### Controlling the volume per atom of Al3In2P5 (Imm2) with the share of P replaced by As

Our aim is a volume per atom of 23.84 Å³ for Al3In2P5 (Imm2), within 0.10 Å³, by choosing the share of P replaced by As. We find the right setting through MACE-MPA-0 calculations done with MACE. Calculations can be run only at the settings 0, 40, 60, 80 and 100 %.

We start with 60 % and obtain 24.33 Å³. The result exceeds the target, and we do not yet know which way to go. So we try 0 %, where the value is 22.90 Å³. By a linear estimate through the last two runs, the target lies near 39 %. The run at 40 %, the nearest available setting, gives 23.84 Å³. The result is within the tolerance of the target value, so no further runs are needed. In total the search took three runs.

All runs described above are summarised in the next table, in the order in which they were made.

```json
[
  {"share replaced (%)": 60, "volume per atom (Å³)": 24.33},
  {"share replaced (%)": 0, "volume per atom (Å³)": 22.90},
  {"share replaced (%)": 40, "volume per atom (Å³)": 23.84}
]
```